## Selecting from crystals of space group Cc that contain sulfur by band gap

Which of 10 crystals of space group Cc that contain sulfur has a band gap of 1.164 eV, within 0.060 eV? We calculate the band gap for one candidate at a time, with PBEsol in Quantum ESPRESSO 7.5. We already know the formation energy of every candidate from earlier calculations. Here they are.

```
candidate  formation energy (eV/atom)
Cu2SnS3                        −0.371
Li2GeS3                        −0.916
AlCuSeS                        −0.714
Cu2GeS3                        −0.371
LiAgCS3                        −0.209
LiNbSO2                        −1.989
Zn4SnS6                        −0.520
Ag2GeS3                        −0.235
Hg2SeS                         −0.177
Zn4SiS6                        −0.722
```

For crystals of space group Cc that contain sulfur, earlier results link the two properties: when the formation energy is higher, the band gap is mostly smaller. We choose candidates with this in mind.

Candidate one is Cu2SnS3. The calculation gives 0.000 eV. Below the target. Next comes Li2GeS3, with a lower formation energy of −0.916 eV/atom. It gives 2.475 eV. Fit a straight line to the last two results. The target sits at a formation energy of about −0.627 eV/atom. AlCuSeS, with −0.714 eV/atom, is the best match left and yields 1.267 eV. This is too high. So we pick a crystal with a higher formation energy: Zn4SnS6, with −0.520 eV/atom. It gives 1.177 eV. That matches the target of 1.164 eV, and we stop here after four runs.